Selection of a crystal by volume per atom from crystals that contain lithium

Which of 11 crystals that contain lithium has a volume per atom of 18.599 Å³, within 0.700 Å³, is determined with PBEsol in GPAW 26.7.0, the volume per atom being calculated for one candidate at a time. The table below gives the mean atomic mass, which is known beforehand for each candidate.

\begin{tabular}{lr}
\hline
candidate & mean atomic mass (u) \\
\hline
LiZnPTe4 (I-4) & 88 \\
Li2InRh (F-43m) & 58 \\
Li3Hg (Fm-3m) & 55 \\
Li2WSnTe6 (R3) & 108 \\
Li4AlCu2Ag (R-3m) & 36 \\
LiCuB2C2 (Imm2) & 19 \\
Li2MgPb (Heusler) & 61 \\
NaLi2S3 (Amm2) & 22 \\
LiC (Immm) & 9 \\
Na3LiS4 (P-6m2) & 26 \\
LiSbS2 (R-3m) & 48 \\
\hline
\end{tabular}

Earlier results for crystals that contain lithium show that a higher mean atomic mass mostly goes with a larger volume per atom. This is used to guide the choice. The first candidate is Na3LiS4, for which a volume per atom of 20.471 Å³ is obtained. The value lies above the target. The next candidate, LiCuB2C2, has a lower mean atomic mass (19 u) and yields 8.111 Å³. A mean atomic mass of about 25 u is estimated for the target by a straight line through the last two points. NaLi2S3, with 22 u, comes nearest and yields 18.463 Å³. This crystal is therefore the one sought, and the search is ended.